# Finding the biaxial strain in the (100) plane at which Si2GeO6 (C222) reaches the wanted minimum direct gap

Using r2SCAN in VASP, we search for the biaxial strain in the (100) plane at which the minimum direct gap of Si2GeO6 (C222) equals 4.94 eV within 0.02 eV. Runs are possible only at 0, +1.2, +2.4 and +3.6 %.

We start at +2.4 % and obtain 5.12 eV.

The value is too high. With one run the direction is unknown, so we try 0 %, which gives 5.42 eV.

A straight line through the last two runs reaches the target at about +3.8 %. The nearest available setting, +3.6 %, gives 4.93 eV.

This is close enough to the target, and the search ends after three runs.